### Tuning the volume per atom of Al2CuAg (P4mm) through the strain along [100] under uniaxial stress

The question here is which strain along [100] under uniaxial stress brings the volume per atom of Al2CuAg (P4mm) to 14.860 Å³ within 0.010 Å³, and we address it with PBEsol in VASP 6.6.1. Runs were possible at -3, -1.5, 0, +1.5 and +3 % and at no other settings, which limits the question to these points.

The search opens with a run at −1.5 %, which gives 14.796 Å³. The value so far was too low. Because stretching a crystal usually gives it more volume, the next run used +1.5 %, which gave 14.908 Å³. From the last two runs, a linear estimate puts the target at roughly +0.2 %. At 0 %, the closest setting available, the result is 14.856 Å³. This meets the target of 14.860 Å³ within the tolerance, and the search stops.